Calculations with PBEsol, performed in Quantum ESPRESSO 7.5, are used to locate the pressure at which Ti3WO8 (P2/m) has a lattice parameter b of 2.8855 Å, within 0.0010 Å. Within this study, a crystal can be computed at 0, 2.5, 5 and 7.5 GPa only.

At 7.5 GPa, the starting point, the calculation returns 2.8812 Å. It is well established that pressure usually shortens the lattice parameters. As the current result was too low, the setting 5 GPa was the sensible next choice, and it returned 2.8885 Å. No setting met the target. The results at 5 GPa and 7.5 GPa, which are neighbouring settings, bracket 2.8855 Å, yet neither lies within the tolerance. The closer of the two is 5 GPa, at 2.8885 Å, and a straight-line interpolation between them reaches the target near 6.0 GPa.